Finding the biaxial strain in the (001) plane that gives NbVO4 (Cmmm) a chosen density

For NbVO4 (Cmmm), the question is which biaxial strain in the (001) plane gives a density of 5.180 g/cm³ within 0.004 g/cm³. It is answered with PBE calculations, run in SIESTA. The choice is limited to -0.5, 0, +0.5 and +1 %, since these are the only settings at which runs can be made.

The first run, at 0 %, gives 5.154 g/cm³. It is known that stretching a crystal usually lowers its density. As the value obtained so far is too low, the search moves to -0.5 %, and the result there is 5.181 g/cm³. This is close enough to the target to fall within the tolerance, and the search finishes with two runs. By interpolation between the runs, the setting for exactly 5.180 g/cm³ is about -0.481 %.